**Tuning the lattice parameter a of MoC (WC type) by pressure**

At what pressure is the lattice parameter a of MoC (WC type) equal to 2.8880 Å, within 0.0030 Å? We answer with CHGNet 0.3.0 runs in the chgnet package. Runs are possible only at 0, 5, 10, 15 and 20 GPa.

Run 1, at 0 GPa, gives 2.9292 Å.

Because pressure usually shortens the lattice parameters, a result that is too high calls for 10 GPa next. It gives 2.8879 Å.

This matches 2.8880 Å within the tolerance, which ends the search.

By interpolating between runs, the value 2.8880 Å itself falls at about 9.98 GPa.